Among 11 calcium vacancies, we seek one with a defect formation energy of 2.2 eV ± 0.2 eV, computing candidates in turn with PBE using VASP 6.6.1.

Previously calculated outward shifts of the neighbours of the candidates are given below.

\begin{tabular}{lrrr}
\hline
candidate & crystal structure & defect & mean outward shift of neighbours (Å) \\
\hline
CaGa2P2 & P6\_3/mmc & Ca vacancy, cell of 29 atoms & 0.0 \\
CaCo2As2 & I4/mmm & Ca vacancy, cell of 24 atoms & 0.0 \\
CaCu2O3 & Pmmn & Ca vacancy, cell of 23 atoms & 0.2 \\
Ca3BN3 & P4/mmm & Ca vacancy (6-fold site), cell of 27 atoms & 0.2 \\
CaLaAlO4 & I4mm & Ca vacancy, cell of 34 atoms & 0.1 \\
CaH2CClO3 & C2/m & Ca vacancy, cell of 31 atoms & 0.1 \\
CaNi2Si2 & I4/mmm & Ca vacancy, cell of 24 atoms & 0.0 \\
CaAg & Cmcm & Ca vacancy, cell of 23 atoms & 0.0 \\
CaPt2 & cubic Laves & Ca vacancy, cell of 23 atoms & 0.0 \\
CaAl2GeC & P3m1 & Ca vacancy, cell of 29 atoms & -0.1 \\
CaZrPt6 & P4/mmm & Ca vacancy, cell of 31 atoms & -0.1 \\
\hline
\end{tabular}

The choice is guided by earlier results for calcium vacancies: those with a larger outward shift of the neighbours mostly have a higher defect formation energy. We start with the Ca vacancy in CaCo2As2, whose defect formation energy comes out as 2.7 eV. The result exceeds the target. Next is the Ca vacancy in CaAl2GeC, with a smaller outward shift of the neighbours of -0.1 Å, which yields 2.1 eV. This crystal is the one sought, and the search ends.